The density of 8 crystals of space group Fm-3m is to be calculated with r2SCAN in the unnamed code, one candidate at a time, until one meets 4.352 g/cm³ within 0.100 g/cm³.

Each candidate's mean atomic mass, already known, appears in the table below.

```
candidate  mean atomic mass (u)
GaGe3                      71.9
AlCu3                      54.4
RbKW2O6                    58.8
Sr2MgBiO6                  50.5
GaSi3                      38.5
SrMgTi2O6                  30.4
NaLaSn2O6                  49.5
GaSn3                     106.5
```

The choice of candidates was guided by earlier results for crystals of space group Fm-3m, in which a higher mean atomic mass mostly came with a higher density. The first calculation, for Sr2MgBiO6, yields 6.161 g/cm³. This is too high, so a crystal with a lower mean atomic mass comes next: SrMgTi2O6, whose mean atomic mass is 30.4 u. It gives 4.386 g/cm³. This crystal therefore meets the target of 4.352 g/cm³, which completes the search after two runs.